For TiSiC2 (P-4m2), the biaxial strain in the (110) plane is sought at which the minimum direct gap equals 0.36 eV to within 0.01 eV. The runs are done with BLYP in VASP. Runs are available only at -2, -1, 0, +1 and +2 %.

A first calculation at 0 % yields 0.47 eV.

Since the value is too high and its trend unknown, the next run goes to +2 % and gives 0.36 eV.

The target of 0.36 eV is met within the tolerance, and the search is complete.